This search covers 14 crystals that contain arsenic and looks for a Debye temperature of 205 K within 8 K, using MACE-MPA-0 as implemented in MACE for one candidate after another.

From earlier calculations we already know the volume per atom of every candidate. Here they are:

| candidate | volume per atom (Å³) |
|---|---|
| CsKFe4As4 (Cmmm) | 21.01 |
| ZnAlAsSe (R3m) | 23.50 |
| In4As3P (Pc) | 28.85 |
| ZnBeSn2As4 (I-42m) | 24.41 |
| Al3In2As4P (Imm2) | 24.95 |
| Al4GaSb2As3 (I-4m2) | 25.66 |
| Al2In4B2Sb7As (Amm2) | 28.93 |
| In4B2Sb3As3 (C2) | 26.02 |
| Ga3In3As4P2 (C222) | 25.69 |
| Al4Sb3As3P4 (R3m) | 25.88 |
| FeCoAs2 (Pmn2_1) | 13.38 |
| In3As2P (P3m1) | 28.63 |
| CrCoAsP (P3m1) | 13.34 |
| Ca3BiAs2P (P-6m2) | 35.85 |

Earlier results tell us that for crystals that contain arsenic, the Debye temperature is mostly lower when the volume per atom is larger. That guides the choice here. For Al4GaSb2As3, the first candidate, the Debye temperature is 298 K. To bring the value down we choose a larger volume per atom: Al2In4B2Sb7As has 28.93 Å³ and gives 208 K. The result lies within the tolerance, so this crystal is the one we wanted.